The task in this entry is to find the pressure at which the lattice parameter a of K2TiCoO4 (Pmm2) comes to 2.929 Å, with a tolerance of 0.003 Å. I use PBEsol in VASP. The available settings are limited to 0, 4, 8 and 12 GPa. No other settings can be run.

Beginning with 0 GPa, I get 2.948 Å.

The value so far is too high. Since pressure usually shortens the lattice parameters, I move to 4 GPa, which gives 2.929 Å.

This result lies close enough to 2.929 Å, and the search ends after two runs.